The aim is to identify which of 12 crystals that contain boron has a band gap of 2.2 eV, within 0.2 eV. The band gap is calculated for one candidate at a time with GLLB-SC in GPAW 26.7.0. These calculations start from structures relaxed with a different method, rev-vdW-DF2. The table below lists the candidates together with their mean atomic mass, which is available beforehand.

\begin{tabular}{lr}
\hline
candidate & mean atomic mass (u) \\
\hline
ScB2N3 (Fmm2) & 18.10 \\
Ga2B2AsN3 (Pmm2) & 34.75 \\
AlB2N3 (Amm2) & 15.10 \\
ScB2N3 (Amm2) & 18.10 \\
AlB3N4 (Pm) & 14.43 \\
GaB5P3N3 (P-6m2) & 21.56 \\
AlB5As6 (Pm) & 44.21 \\
B6PN5 (R32) & 13.82 \\
B6SbN5 (R32) & 21.39 \\
BN (Fmm2) & 12.41 \\
AlBN2 (P-3m1) & 16.45 \\
GaB3PN3 (Pmm2) & 21.89 \\
\hline
\end{tabular}

Among crystals that contain boron, a higher mean atomic mass has mostly been found together with a smaller band gap in earlier results, and the search is guided accordingly. B6SbN5 was calculated first and yielded 1.9 eV. To bring the value up, the next pick had a lower mean atomic mass. It was ScB2N3 (Fmm2), whose mean atomic mass was 18.10 u, and the result was 2.3 eV. This crystal reproduces 2.2 eV within the tolerance and is therefore the one that was looked for.